# Searching among crystals that contain chromium for a prescribed formation energy

The question is which of 15 crystals that contain chromium has a formation energy of -1.897 eV/atom, to within 0.080 eV/atom. The formation energy is calculated for one candidate at a time with VASP 6.6.1 at the PBEsol level.

For each candidate the mean nearest-neighbour distance has been computed before, and the results are set out here.

```json
[
  {"candidate": "Ti3CrMo2N6", "structure": "P-6", "mean nearest-neighbour distance (Å)": 1.99},
  {"candidate": "CrAgS2", "structure": "R3m", "mean nearest-neighbour distance (Å)": 2.37},
  {"candidate": "TiCrAgS4", "structure": "P2/m", "mean nearest-neighbour distance (Å)": 2.41},
  {"candidate": "Cr4GaTlC2", "structure": "P-6m2", "mean nearest-neighbour distance (Å)": 2.16},
  {"candidate": "Ti2CrC2N", "structure": "I4mm", "mean nearest-neighbour distance (Å)": 2.07},
  {"candidate": "Hf3Cr2Al3", "structure": "P6_3/mcm", "mean nearest-neighbour distance (Å)": 2.64},
  {"candidate": "Mn3Zn4Cr", "structure": "P4/mmm", "mean nearest-neighbour distance (Å)": 2.56},
  {"candidate": "CrCuSe2", "structure": "R3m", "mean nearest-neighbour distance (Å)": 2.38},
  {"candidate": "CaY2CrO6", "structure": "R-3", "mean nearest-neighbour distance (Å)": 2.01},
  {"candidate": "ZrNb4CrN6", "structure": "P3m1", "mean nearest-neighbour distance (Å)": 2.16},
  {"candidate": "CrCdTeSe", "structure": "R3m", "mean nearest-neighbour distance (Å)": 2.59},
  {"candidate": "Sr2CrAuO4", "structure": "P4/mmm", "mean nearest-neighbour distance (Å)": 2.20},
  {"candidate": "Ta7CrN8", "structure": "P-3m1", "mean nearest-neighbour distance (Å)": 2.18},
  {"candidate": "CrWMo2O12", "structure": "P4", "mean nearest-neighbour distance (Å)": 1.76},
  {"candidate": "MnCr3GaSn", "structure": "P4mm", "mean nearest-neighbour distance (Å)": 2.48}
]
```

The choice is guided by earlier results for crystals that contain chromium, in which the formation energy is mostly higher where the mean nearest-neighbour distance is larger. The first candidate is CrCuSe2, whose formation energy comes out at -0.326 eV/atom. To lower the result, a candidate with a smaller mean nearest-neighbour distance is needed, and Ti3CrMo2N6 (1.99 Å) is calculated next, giving -1.087 eV/atom. Being too high, the result points towards a smaller mean nearest-neighbour distance. The choice falls on CrWMo2O12 (1.76 Å), which gives -1.911 eV/atom. This crystal therefore meets the requirement, and the search is complete.